The question is which biaxial strain in the (111) plane gives Pd3Sn (Cu3Au type) a refractive index at 193 nm of 1.49, allowing 0.01. It is settled by PBEsol calculations in Elk. The geometries used here come from an earlier relaxation with r2SCAN. Of all possible settings, only -3, -1.5, 0, +1.5 and +3 % are covered by calculations.

Starting at 0 % yields 1.42. This is too low. A single run does not show which way to go, so a second run is made at -3 %. It gives 1.53. Drawing a straight line through the two latest results puts the target near -1.9 %. At -1.5 %, the nearest setting, the result is 1.49. The search is complete after three runs, since the result lies within the tolerance.

The table below gives every run in the sequence in which it was performed.

```json
[
  {"strain (%)": 0, "refractive index at 193 nm": 1.42},
  {"strain (%)": -3, "refractive index at 193 nm": 1.53},
  {"strain (%)": -1.5, "refractive index at 193 nm": 1.49}
]
```